# Finding the pressure that sets the volume per atom of Zn2PbSbP (P4mm)

Question: at which pressure does the volume per atom of Zn2PbSbP (P4mm) reach 25.89 Å³, within 0.09 Å³? We answer this with MACE-MPA-0 calculations in MACE 0.3.16. Runs are only possible at 0, 1, 2, 3 and 4 GPa.

At 4 GPa, the first calculation gives 24.00 Å³. The search stands at a value that is too low. It is known that pressure lowers the volume per atom. Following that, the next setting is 2 GPa. It gives 24.83 Å³. A linear estimate from the last two points puts the target near −0.6 GPa. We run 0 GPa, the closest setting. It gives 25.90 Å³. That is within the tolerance of the target. The search ends here.